Among 13 crystals that contain niobium, we look for one whose Fermi velocity equals 3.3 ×10⁵ m/s within 0.2 ×10⁵ m/s. Quantum ESPRESSO 7.5 calculates the Fermi velocity at the r2SCAN level for one candidate at a time. The crystal structures come from an earlier relaxation with PBEsol. Below, the table shows the mean atomic mass already available for all candidates.

| candidate | structure | mean atomic mass (u) |
|---|---|---|
| NbVCN | P3m1 | 42.5 |
| NbN | wurtzite | 53.5 |
| NbCrN2 | Pmm2 | 43.2 |
| HfNbN2 | P-6m2 | 74.9 |
| NbVN2 | P-3m1 | 43.0 |
| NbP | WC type | 61.9 |
| NbCoNiIr | Pmmm | 100.7 |
| NbMo3 | P4/mmm | 95.2 |
| NbCoIrRu | Pmmm | 111.3 |
| HfNbCN | P4/mmm | 74.4 |
| NbP | rock salt | 61.9 |
| NbCoNiRu | Pmmm | 77.9 |
| HfNbNi2 | P4/mmm | 97.2 |

For crystals that contain niobium, earlier results link a higher mean atomic mass to a higher Fermi velocity in most cases, and the search follows this trend.

We start with NbCrN2, which gives 2.7 ×10⁵ m/s. Too low. The next choice is NbN, with a higher mean atomic mass of 53.5 u, and it returns 3.4 ×10⁵ m/s. This crystal fits the target of 3.3 ×10⁵ m/s, and the search stops here.